Calculations with PBE+D3(BJ) in ABINIT were used to find the biaxial strain in the (0001) plane at which the mean nearest-neighbour distance of Ga3InSe2S2 (P3m1) came to 2.449 Å, to within 0.001 Å. Runs were available for -2.25, -1.5, -0.75 and 0 %, and only for these.

Starting at 0 %, the calculation returned 2.456 Å.

The result up to this point was too high, and stretching a crystal usually moves its atoms apart. The search accordingly moved to -1.5 %, where the value was 2.442 Å.

From the last two runs, a linear estimate placed the target near -0.75 %. Since -0.75 % was the closest available setting, it was used, giving 2.449 Å.

This was within the tolerance, and the search ended after three runs.